## Finding the biaxial strain in the (001) plane that gives Sr2Cu2SiGe (Pmm2) a wanted density

We want to find the biaxial strain in the (001) plane at which the density of Sr2Cu2SiGe (Pmm2) reaches 4.879 g/cm³, within 0.010 g/cm³. To answer this, we run calculations with PBEsol in VASP. The calculations are possible at -2, -1, 0, +1 and +2 % and at no other setting.

We start at -1 % and obtain 5.039 g/cm³. So far the result is too high. We know that stretching a crystal usually lowers its density. This points to 0 %, which yields 4.986 g/cm³. A linear estimate from the last two points puts the target at about +2.0 %. The closest setting available is +2 %, and it yields 4.879 g/cm³. This meets the target of 4.879 g/cm³ within the tolerance, and the search finishes after three runs.